Sought: a crystal among 9 crystals of space group P3m1 whose Debye temperature is 355 K, within 10 K. The Debye temperature is obtained with PET-OMat-S in UPET, for one candidate at a time.

Earlier calculations provide the volume per atom of every candidate. The values are shown below.

| candidate | volume per atom (Å³) |
|---|---|
| MnFe2Co | 10.311 |
| VW2CN2 | 9.964 |
| AlWN2 | 11.230 |
| Ge3C | 17.568 |
| MnZn3Cd2O6 | 14.179 |
| VMoSi2C4 | 11.296 |
| Al3SbAs2 | 25.684 |
| MgHg5Te3Se3 | 33.226 |
| Li18Si3Ge5 | 15.333 |

Earlier results for crystals of space group P3m1 show that those with a larger volume per atom mostly have a lower Debye temperature. This was used to guide the choice of candidates. The first candidate is Al3SbAs2, and its Debye temperature comes out as 335 K. A crystal with a smaller volume per atom is required, as the last value is too low. Ge3C, whose volume per atom is 17.568 Å³, yields 359 K. The target 355 K is thereby met, so this crystal was taken as the one looked for.